## Tuning the strain along [010] under uniaxial stress to reach a chosen transverse strain for B2PN (Cm)

Task: find the strain along [010] under uniaxial stress that gave B2PN (Cm) a transverse strain of 0.224 %, to within 0.020 %. The calculations were done with r2SCAN+D3(BJ) in VASP 6.6.1. The available settings were -1.5, -0.75, +0.75 and +1.5 %, and no calculations were made between or beyond them.

A first run was made at +0.75 %. It gave −0.103 %. At this stage the value was too low. It is known that a crystal that is stretched in one direction usually shrinks across it. The search therefore continued with −1.5 %, and the result was 0.233 %. The value was within the tolerance of the target, which ended the search.